The task is to find which of 8 crystals of space group P4_2/mmc has an elastic constant C13 of 128.1 GPa, within 4.0 GPa. We calculate the elastic constant C13 one candidate at a time with PET-OMAD-S in UPET.

The following table gives the mean nearest-neighbour distance of the candidates, taken from earlier calculations.

```
candidate  mean nearest-neighbour distance (Å)
Ti2AlW                                    2.50
PdO                                       2.02
AgGeAs                                    2.55
AgSnAs                                    2.62
PtS                                       2.31
PdS                                       2.31
AlWMo2                                    2.53
SrAgAs                                    2.65
```

Earlier results show a trend within crystals of space group P4_2/mmc. A larger mean nearest-neighbour distance mostly comes with a lower elastic constant C13, which points to the next candidate. We start with AlWMo2, which gives 116.8 GPa. The result falls short of the target. We move to a smaller mean nearest-neighbour distance and take Ti2AlW (2.50 Å), which yields 83.2 GPa. The result for Ti2AlW moves away from the target, against the rule of thumb, so mean nearest-neighbour distance is not the only factor. The search continues. To raise the value, we pick a crystal with a smaller mean nearest-neighbour distance, PtS at 2.31 Å. It gives 129.3 GPa. This crystal satisfies the target of 128.1 GPa within the tolerance, and the search closes after three runs.